Determination of the biaxial strain in the (110) plane at which Co (fcc) attains a specified density

Calculations with PBE in CP2K are carried out at several values of the biaxial strain in the (110) plane until the density of Co (fcc) lies within 0.01 g/cm³ of 9.04 g/cm³. Calculations are available at the following settings only: -0.5, 0, +0.5 and +1 %.

At 0 %, the starting point, the result is 8.98 g/cm³.

The last value was too low, and stretching a crystal usually lowers its density. Accordingly, −0.5 % is tried next and yields 9.04 g/cm³.

That result lies within the tolerance, and the search is complete.